**Finding a suitable longitudinal speed of sound among crystals of space group Imm2 that contain germanium**

This page records a search among 16 crystals of space group Imm2 that contain germanium for a longitudinal speed of sound of 3.932 km/s (tolerance 0.100 km/s). Each candidate was calculated individually with PET-OMat-S as implemented in UPET.

The volume per atom of each candidate is known from earlier calculations and is listed in the table below.

```
candidate	volume per atom (Å³)
TaNbGe2BiSb	20.14
Ta2V2Si7Ge	14.17
Au2GeTe3	31.36
SiGe8C	20.80
NaLiAu2Ge2	19.64
SiGe7Sn2	25.89
Mg6SiGeSn	23.18
Ge7Sn3	27.48
Si3Ge7	22.68
GePb5C4	21.52
Li2GeSe3	24.26
Ta2W2Si7Ge	14.41
Nb2GeS	16.87
SiGe4Sn	25.25
GeSn5C4	18.53
SrEuSi2Ge2	23.45
```

Among crystals of space group Imm2 that contain germanium, a larger volume per atom has in earlier results mostly gone together with a lower longitudinal speed of sound, and the search makes use of this. The first candidate is Ta2W2Si7Ge, whose longitudinal speed of sound comes out as 6.258 km/s. As the result exceeds the target, the search moves to a larger volume per atom. The next candidate, Li2GeSe3 (24.26 Å³), yields 3.402 km/s. Linear estimate from the last two results: a volume per atom of about 22.43 Å³. The closest remaining candidate is Si3Ge7, at 22.68 Å³. It gives 5.470 km/s. Linear estimate from the last two points: target at a volume per atom of about 23.86 Å³. Closest remaining candidate: SrEuSi2Ge2, at 23.45 Å³. Result: 3.911 km/s. This crystal meets the target within the tolerance and is the one sought.